Which strain along [0001] under uniaxial stress yields a maximum zone-centre phonon frequency without LO shift of 480.55 cm⁻¹ (within 2.00 cm⁻¹) for TaN (WC type)? We answer with PBE calculations in VASP 6.6.1. Only 0, +1.2, +2.4 and +3.6 % are available as settings for the runs.

We start at +2.4 % and obtain 489.99 cm⁻¹.

The value is too high. A single run cannot show the direction, so a second run at +3.6 % follows and gives 479.20 cm⁻¹.

We accept this result, since it falls within the tolerance around the target 480.55 cm⁻¹. The search ends after two runs.